We want the density of BaSrHf2O6 (P4/mmm) to be 7.922 g/cm³, within 0.008 g/cm³. The question is which biaxial strain in the (110) plane gives this. Calculations with PET-OMAD-S in UPET answer it. Calculations are available only at 0, +0.5, +1 and +1.5 %.

Start with 0 %. The calculation returns 8.025 g/cm³. The value so far is too high. We know that stretching a crystal usually lowers its density. So the next setting is +0.5 %, on the side this points to. It gives 7.972 g/cm³. The last two runs define a straight line. On it, the target lies at roughly +0.97 %. The closest setting we can use is +1 %, which gives 7.920 g/cm³. The result lies within the tolerance. We are done after three runs.